The workflow calculates the linear thermal expansion coefficient at 300 K of 9 crystals of space group P6/mmm, one at a time. It stops when a result lies within 0.10 ×10⁻⁶/K of 12.38 ×10⁻⁶/K. The calculations use PBEsol in VASP 6.6.1.

Earlier calculations give the bulk modulus for every candidate. They are listed below.

| candidate | bulk modulus (GPa) |
|---|---|
| YRu3B2 | 242 |
| YCo3B2 | 225 |
| Y3ScB8 | 178 |
| YZr3B8 | 230 |
| Mg3TiB8 | 177 |
| ScHf3B8 | 250 |
| TaGa2 | 149 |
| HfTa3B8 | 306 |
| Hf3TaB8 | 279 |

In earlier results for crystals of space group P6/mmm, the bulk modulus and the linear thermal expansion coefficient at 300 K mostly move in opposite directions. Candidates with a higher bulk modulus are therefore expected to have a smaller linear thermal expansion coefficient at 300 K. This guides the choice. The search begins with Y3ScB8, which gives a linear thermal expansion coefficient at 300 K of 5.97 ×10⁻⁶/K. The result lies below the target. The search moves to a lower bulk modulus. The next candidate is TaGa2, with 149 GPa. It yields 12.39 ×10⁻⁶/K. This crystal is the one that was looked for. The search ends here.